## Picking out one of the crystals that contain indium by its minimum direct gap

Goal: find, among 12 crystals that contain indium, a crystal with a minimum direct gap of 1.09 eV, within 0.05 eV. We run AM05 in ABINIT on one candidate at a time. All structures had already been relaxed with PBEsol before these calculations. For guidance, this is the known mean atomic mass of each candidate:

<table>
<tr><th>candidate</th><th>structure</th><th>mean atomic mass (u)</th></tr>
<tr><td>AlIn2Cu3O6</td><td>C2/m</td><td>45</td></tr>
<tr><td>AlGaInAs3</td><td>P3m1</td><td>73</td></tr>
<tr><td>GaInP2</td><td>R3m</td><td>62</td></tr>
<tr><td>GaIn3O6</td><td>R3</td><td>51</td></tr>
<tr><td>AlIn3N4</td><td>P3m1</td><td>53</td></tr>
<tr><td>Sc4AlInN6</td><td>Cm</td><td>34</td></tr>
<tr><td>GaInN2</td><td>R3m</td><td>53</td></tr>
<tr><td>AlGaInP3</td><td>P3m1</td><td>51</td></tr>
<tr><td>InP</td><td>zinc blende</td><td>73</td></tr>
<tr><td>AlInAs2</td><td>R3m</td><td>73</td></tr>
<tr><td>InPO4</td><td>I4_1/amd</td><td>35</td></tr>
<tr><td>YSc4InN6</td><td>Cm</td><td>39</td></tr>
</table>

Looking at earlier results for crystals that contain indium, we see that a higher mean atomic mass usually comes with a smaller minimum direct gap. That tells us where to look. Our first calculation is for AlInAs2, and it gives 0.54 eV. Since the result is below the target, we pick GaInP2 with its lower mean atomic mass of 62 u. That gives 0.70 eV. Fitting a straight line through the last two results, we'd want a mean atomic mass of roughly 35 u. InPO4 comes closest among the rest at 35 u. It gives 3.13 eV. Too high. Next is AlIn3N4, whose mean atomic mass is higher at 53 u, and it gives 0.30 eV. Too low. Next is YSc4InN6, whose mean atomic mass is lower at 39 u, and it gives 1.10 eV. That's within the tolerance of the target, so we have found our crystal.